The task is to find the biaxial strain in the (001) plane at which NbPt2Mo (Pm) has a strain normal to the plane of 1.01 %, within 0.20 %. The calculations are carried out with PBEsol in VASP. The set of available settings is limited to -2, -1, +1 and +2 %.

Starting at +1 %, we obtain -0.94 %. Our value is too low. It is known that a crystal that is stretched in a plane usually gets thinner across it, so the search continues with -2 %. This gives 2.48 %. A straight line through the last two runs reaches the target at about -0.7 %. The nearest available setting is -1 %, which gives 1.08 %. This result is close enough to the target, so no further runs are needed.